**Selecting among films that contain cadmium by their surface energy**

Our target is a surface energy of 0.395 J/m², within 0.010 J/m², among 9 films that contain cadmium. Candidates are calculated one at a time with PBE+D3 in SIESTA 5.4.2. For reference, the table below lists the mean nearest-neighbour distance of each candidate, taken from earlier calculations.

```
candidate,crystal structure,film,mean nearest-neighbour distance (Å)
CdO(110),zinc blende,5.4 Å,2.148
Cd2PI(11-20),R3m,8.7 Å,2.599
Cd4SeS3(010),Cm,8.5 Å,2.524
ZnCdTeSe(11-20),R3m,4.3 Å,2.546
CdHgSeS(11-20),R3m,6.4 Å,2.564
MgZn3CdSe5(11-20),R3m,4.1 Å,2.461
CdS(110),zinc blende,12.4 Å,2.513
CdSO4(100),Pmn2_1,13.2 Å,1.637
CdHgTeS(11-20),R3m,8.7 Å,2.602
```

Among films that contain cadmium, a larger mean nearest-neighbour distance has mostly gone together with a lower surface energy in earlier results. This trend guides which candidate we try next.

First in line is MgZn3CdSe5(11-20). Its surface energy is 0.499 J/m².

This is too high, so we turn to a crystal with a larger mean nearest-neighbour distance: Cd2PI(11-20), whose mean nearest-neighbour distance is 2.599 Å. It gives 0.391 J/m².

The result falls within the tolerance, so this is the crystal the search was after.